Goal: find, among 11 films that contain gallium, a crystal with a minimum direct gap of 1.61 eV, within 0.07 eV. We run PBEsol in the unnamed code on one candidate at a time.

Let's start from what we have: the mean nearest-neighbour distance of every candidate, known from earlier calculations.

| candidate | crystal structure | film | mean nearest-neighbour distance (Å) |
|---|---|---|---|
| AlGa2InSb4(11-20) | R3m | 11.0 Å | 2.66 |
| GaInO3(100) | – | 13 Å, In at the surface | 1.91 |
| AlGa4SbAs4(010) | Cm | 4.1 Å | 2.42 |
| GaIn2AsP2(010) | Cc | 12.3 Å | 2.43 |
| GaInS2(100) | Pmn2_1 | 3.8 Å | 2.39 |
| Al2GaAs3(11-20) | P3m1 | 4.0 Å | 2.39 |
| Ga3AlN4(010) | Cm | 6.3 Å | 1.86 |
| Ga2AsN(11-20) | P3m1 | 9.0 Å | 2.09 |
| GaAlAs2(11-20) | R3m | 6.0 Å | 2.44 |
| Al2Ga2In2Sb3As3(10-10) | – | 7 Å, Sb at the surface | 2.53 |
| AlGaAsN(11-20) | P3m1 | 8.8 Å | 2.03 |

In films that contain gallium, the trend from earlier results is that the minimum direct gap is mostly smaller where the mean nearest-neighbour distance is larger. We'll let that guide the choice.

Our first calculation is for Ga2AsN(11-20), and it gives 0.24 eV. Too low. Next is Ga3AlN4(010), whose mean nearest-neighbour distance is smaller at 1.86 Å, and it gives 2.07 eV. The linear estimate from the last two results says mean nearest-neighbour distance should be about 1.92 Å. We take GaInO3(100), with 1.91 Å, the closest left, and get 1.85 eV. A linear estimate from the last two runs points to a mean nearest-neighbour distance of around 1.96 Å. So next is AlGaAsN(11-20), at 2.03 Å, and the result is 0.47 eV. If you put the results so far next to the rule that guided the search, the window for mean nearest-neighbour distance is 1.91 Å to 2.03 Å. That's where the crystal we're after should be. The trouble is that none of the remaining candidates lands there. Our nearest result is for GaInO3(100): 1.85 eV.